# Screening crystals that contain antimony for a target shear modulus

The aim is to find, among 12 crystals that contain antimony, a crystal whose shear modulus is 30.0 GPa to within 1.0 GPa. Candidates are calculated one after another using PBEsol in Quantum ESPRESSO 7.5. Values of the volume per atom, known from earlier calculations, are listed for all candidates below.

```
candidate   structure  volume per atom (Å³)
Tl3SbSe3          R3m                28.974
GaHgSbSe          R3m                28.590
AlInSbP          P3m1                26.847
Ca2SbF         P4/mmm                24.130
InSb         wurtzite                34.620
Al3SbAs2        I-4m2                24.857
Nb2FeRuSb2      P-4m2                18.111
La4Bi3Sb        Pm-3m                34.720
CaSb2O6         P-31m                13.454
BaAuSb       P6_3/mmc                30.121
In3SbAsP           Cm                29.121
Al2GaSb2As      I-4m2                26.695
```

For crystals that contain antimony, previous results indicate that the shear modulus is mostly lower where the volume per atom is larger. The choice of candidates is guided accordingly.

1. The first result, for InSb, is 19.9 GPa.
2. Being too low, the last result points to a smaller volume per atom. BaAuSb, with 30.121 Å³, is calculated next and gives 29.7 GPa.

Since the value is sufficiently close to the target of 30.0 GPa, this is the crystal that was being looked for. The search required two runs.